The aim here is to find the share of Se replaced by Te at which the lattice parameter a of HfTaSe2S2 (single layer) reaches 3.556 Å, within 0.003 Å. This is done with calculations using PBE in GPAW 26.7.0. It should be kept in mind that runs are possible only at 0, 25, 50, 75 and 100 %.

At 50 %, the first calculation gives 3.599 Å.

This is too high, and one run alone does not show which way to go, so a second run is made at 75 %. It gives 3.607 Å.

Because the last step was in the wrong direction, 25 %, on the opposite side, is tried next. It gives 3.580 Å.

This moved in the right direction, but not by enough. A run further on, at 0 %, gives 3.558 Å.

This result is close enough to the target of 3.556 Å, and the search stops after four runs.